The question here is which pressure gives Ta2MoO8 (Cmm2) a volume per atom of 13.29 Å³, within 0.04 Å³. We calculate the volume per atom with r2SCAN, using VASP. For this question, the available settings are 0, 5, 10 and 15 GPa, and we cannot compute any values in between.

At 0 GPa, our first run yields 13.86 Å³. So far the result is too high. We know that pressure lowers the volume per atom. This points to 5 GPa, which yields 13.55 Å³. A linear estimate from the last two points puts the target at about 9.2 GPa. The closest setting available is 10 GPa, and it yields 13.28 Å³. This lies within the tolerance of the target, so the search ends after three runs.